**The share of Pt replaced by Au at which Pt2SnBi (P-6m2) attains a specified density**

The aim is to find the share of Pt replaced by Au at which Pt2SnBi (P-6m2) attains a density of 12.320 g/cm³ (tolerance 0.070 g/cm³). Calculations with PET-MAD-S 1.6 in UPET 0.3.1 are used to answer this. The runs were restricted to 0, 25, 50, 75 and 100 %, and no other settings can be evaluated.

At 50 %, the initial calculation yields 12.850 g/cm³. Since the value is too high and the direction is not yet known, 25 % is tried next. The result is 13.317 g/cm³. A straight line through the last two runs reaches the target at about 78 %. The nearest available setting, 75 %, gives 12.584 g/cm³. On a linear estimate from the last two runs, about 93 % is required. The run at 100 %, closest to this, gives 12.354 g/cm³. The value is sufficiently close to the target of 12.320 g/cm³, and the search is complete after four runs.